## Searching among crystals of space group P4/nmm for a given shear modulus

Which of 9 crystals of space group P4/nmm has a shear modulus of 22.43 GPa, within 2.00 GPa? The shear modulus is calculated with PBEsol in VASP, one candidate at a time. The table lists the mean nearest-neighbour distance of each candidate, taken from earlier calculations.

```
candidate  mean nearest-neighbour distance (Å)
SrHF                                      2.50
KMnP                                      2.62
SrHCl                                     2.66
SrHBr                                     2.71
PbHCl                                     2.60
BaSrF4                                    2.56
InAuSb                                    2.87
HfTaN                                     2.19
TiAu                                      2.70
```

The choice is guided by earlier results for crystals of space group P4/nmm. In these, a larger mean nearest-neighbour distance mostly accompanies a lower shear modulus.

The first candidate is HfTaN. Its shear modulus comes out as 84.89 GPa. Since the value is too high, the search moves to a larger mean nearest-neighbour distance. KMnP, with 2.62 Å, gives 8.36 GPa. The last two results, taken on a straight line, point to a mean nearest-neighbour distance near 2.54 Å. The next candidate is therefore BaSrF4, at 2.56 Å, which gives 29.31 GPa. A straight line through the two most recent points reaches the target at a mean nearest-neighbour distance of roughly 2.58 Å. The nearest candidate left is PbHCl, at 2.60 Å, and its result is 22.21 GPa. This is the crystal sought. The search ends after four runs.